PET-MAD-S 1.6 calculations in UPET locate the biaxial strain in the (0001) plane that gives ZrHfAl4C5 (R3m) a density of 5.633 g/cm³, within 0.010 g/cm³. The setup permits calculations at -3, -2, -1 and 0 % and at no other settings.

The search begins at −2 %, which gives 5.728 g/cm³. The current result is too high, and stretching a crystal usually lowers its density. The search therefore tries −1 % next and obtains 5.633 g/cm³. The result lies within the tolerance, which ends the search after two runs.